Search for the biaxial strain in the (001) plane at which AlIn3P4 (P-43m) reaches a set in-plane stress

I want to find the biaxial strain in the (001) plane at which AlIn3P4 (P-43m) has an in-plane stress of -1.17 GPa, within 0.20 GPa. For this, I run PBE calculations in CP2K. The set of settings I can compute is fixed to -2.4, -1.2, +1.2 and +2.4 %, and no other setting can be checked.

My first calculation is at -2.4 %, with a result of -2.44 GPa.

The last run left the value too low. Given that more stretching needs more tensile stress, the next setting should be +1.2 %. With it I get 1.09 GPa.

I estimate the target at about -1.1 % with a straight line through the previous two runs. Running at -1.2 %, the nearest setting, I obtain -1.18 GPa.

With this the target is met, and I close the search after three runs.